## Selection among phosphorus-doped crystals by change in volume per atom

Among 13 phosphorus-doped crystals, we seek a crystal whose change in volume per atom equals −2.16 % to within 0.20 %. Candidates are calculated one after the other with MACE-MPA-0, using MACE 0.3.16.

From earlier calculations, the distance to the site's neighbours of the candidates is as follows.

```
candidate,crystal structure,defect,mean distance to neighbours (Å)
InGaZnO4,R3m,"P-doped, cell of 28 atoms",2.343
SrAl2InAs,P3m1,"P-doped, cell of 30 atoms",2.588
LaScTa2O8,Cm,"P-doped, cell of 24 atoms",2.464
CaGe2O5,Pbam,"P-doped, cell of 32 atoms",2.218
Nb3Te,Pm-3n,"P-doped, cell of 32 atoms",2.898
GeSb2Te4,R-3m,"P-doped, cell of 28 atoms",2.884
TaNbCN,P3m1,"P-doped, cell of 32 atoms",2.361
Si5Ge,P2/m,"P-doped, cell of 24 atoms",2.380
SiGe2C,P-4m2,"P-doped, cell of 32 atoms",2.342
CuS,P6_3/mmc,"P-doped, cell of 36 atoms",2.206
NbSiC2,R3m,"P-doped, cell of 28 atoms",2.252
HfC,rock salt,"P-doped, cell of 32 atoms",2.463
GaAlAs2,R3m,"P-doped, cell of 28 atoms",2.392
```

In earlier results for phosphorus-doped crystals, the distance to the site's neighbours and the change in volume per atom mostly move in opposite directions, a larger distance to the site's neighbours corresponding to a smaller change in volume per atom. This trend directs the search. Starting with P-doped SrAl2InAs, one obtains −0.90 %. The value lies above the target. Choosing a larger distance to the site's neighbours, the next candidate is P-doped GeSb2Te4 at 2.884 Å, giving −2.17 %. With this result the search among the crystals is complete, after two runs.